### In8Sb3As2P3 (Pm): volume per atom against share of In replaced by Al

Calculations with r2SCAN in VASP are used to find a suitable share of In replaced by Al for In8Sb3As2P3 (Pm). The target is a volume per atom of 24.86 Å³. The tolerance is 0.30 Å³. Calculations are restricted to the settings 0, 12.5, 62.5, 87.5 and 100 %.

The starting setting is 62.5 %. The calculated value there is 26.14 Å³.

The target is lower than this result. A second point is needed to find the direction. At 100 %, the value is 24.23 Å³.

A linear estimate from the last two runs puts the target near 88 %. The closest setting that can be used is 87.5 %. It gives 24.86 Å³.

The result 24.86 Å³ at 87.5 % meets the target. In total, three runs were made.